Which of 13 single layers has an electron affinity of 3.5 eV, within 0.1 eV? The electron affinity is calculated for one candidate at a time with PBE in GPAW. Before these calculations, the structures had been relaxed with r2SCAN, which is a different method.

Before choosing, we collect what is already known. Earlier calculations provide the band gap for each candidate:

| candidate | band gap (eV) |
|---|---|
| Cr2AsPS8 | 0.405 |
| GaIn5Te6 | 1.444 |
| CaMg4ZnCl12 | 5.038 |
| Mg2ZnCl6 | 5.053 |
| ZrSn2Se5S | 0.394 |
| VReTe4 | 0.617 |
| Al6Se5S | 1.957 |
| VReS4 | 1.091 |
| TiSn3S8 | 0.503 |
| Bi2Sb4Te3Se6 | 0.733 |
| Al4Se3S | 1.953 |
| CrPS4 | 0.882 |
| CaMg2Cl6 | 5.607 |

The choice is guided by earlier results for single layers. In these, the crystals with a larger band gap mostly have a smaller electron affinity.

The first calculation is for VReS4 and gives 4.5 eV. Too high. Following the rule of thumb, we pick Al6Se5S, with a larger band gap of 1.957 eV. The result is 3.9 eV. To lower the result, we choose a larger band gap. The candidate CaMg4ZnCl12 (5.038 eV) gives 3.2 eV. No crystal was found. To see why the search stops, compare two facts. First, the results so far and the search rule require a band gap between 1.957 eV and 5.038 eV. Second, none of the candidates not yet tried lies in that range. The result nearest to the range was 3.2 eV, for CaMg4ZnCl12.